### Selection of a crystal by maximum zone-centre phonon frequency without LO shift from crystals that contain zirconium

Among 11 crystals that contain zirconium, one with a maximum zone-centre phonon frequency without LO shift of 539.7 cm⁻¹, within 20.0 cm⁻¹, is sought. The maximum zone-centre phonon frequency without LO shift is calculated for one candidate after another with PET-MAD-S 1.6 in UPET. For each candidate, the mean nearest-neighbour distance from earlier calculations is shown in the table.

| candidate | structure | mean nearest-neighbour distance (Å) |
|---|---|---|
| ZrAs | rock salt | 2.733 |
| Zr3Hf3TiN7 | I4mm | 2.224 |
| Zr3In2Pb3N2 | P-4m2 | 2.496 |
| Zr3In | I4/mmm | 3.091 |
| ZrHfN2 | P6_3/mmc | 2.258 |
| ZrMo3N4 | P2/m | 2.187 |
| Zr10AlGaSb6 | P-31m | 2.870 |
| ZrTiPt2Si4 | Pm | 2.553 |
| CaZr2PbS6 | Pmm2 | 2.524 |
| ZrSi4C5 | Imm2 | 1.908 |
| Zr2ZnPd | Heusler | 2.884 |

Among crystals that contain zirconium, a lower maximum zone-centre phonon frequency without LO shift is mostly seen where the mean nearest-neighbour distance is larger, according to earlier results. This guides the selection. As the first candidate, Zr10AlGaSb6 is calculated, and its maximum zone-centre phonon frequency without LO shift comes out as 348.0 cm⁻¹. The result falls short of the target, and a candidate with a smaller mean nearest-neighbour distance is therefore chosen, namely ZrTiPt2Si4 (2.553 Å). It yields 383.8 cm⁻¹. Too low a value is obtained, so the search moves to a smaller mean nearest-neighbour distance. For Zr3Hf3TiN7, with 2.224 Å, the result is 593.8 cm⁻¹. A straight line through the last two results places the target at a mean nearest-neighbour distance of about 2.309 Å. Of the remaining candidates, ZrHfN2 comes nearest (2.258 Å) and gives 602.4 cm⁻¹. The result for ZrHfN2 moved away from the target, against the rule of thumb, so the mean nearest-neighbour distance is not all that counts. The search is continued. Since the target has been exceeded, Zr3In2Pb3N2 is chosen for its larger mean nearest-neighbour distance of 2.496 Å, and it gives 534.5 cm⁻¹. The target value of 539.7 cm⁻¹ is reached with this crystal, after five runs in total.